### Matching a target longitudinal speed of sound among crystals that contain indium

The search looked for a longitudinal speed of sound of 4.232 km/s, within 0.100 km/s, among 13 crystals that contain indium. Each candidate was calculated in turn in MACE 0.3.16 at the MACE-MPA-0 level.

The mean nearest-neighbour distance of each candidate, known from earlier calculations, was as follows.

```
candidate    structure  mean nearest-neighbour distance (Å)
Mn2ZnIn8Cu        P422                                 2.81
InN           wurtzite                                 2.19
ScGaInAs3         I4mm                                 2.67
In7As6P            R3m                                 2.66
AlGaIn6P8           Pm                                 2.51
In3B2As3P2         R3m                                 2.30
VInCd2O6          C2/m                                 2.00
GaInBi2O6           R3                                 2.12
Al4In2As5P          Cm                                 2.48
GaInSbP           Pmm2                                 2.55
ScIn3       Cu3Au type                                 3.21
Ga4InSbP4          R3m                                 2.43
AlInO3            R-3c                                 1.96
```

For crystals that contain indium, earlier results indicated that the longitudinal speed of sound was mostly lower where the mean nearest-neighbour distance was larger. This rule guided the search. The calculation for VInCd2O6, the starting candidate, gave 6.083 km/s. The result was too high, so a crystal with a larger mean nearest-neighbour distance was taken next: ScGaInAs3, whose mean nearest-neighbour distance is 2.67 Å. It gave 4.177 km/s. The crystal therefore met the requirement, and the search stopped here.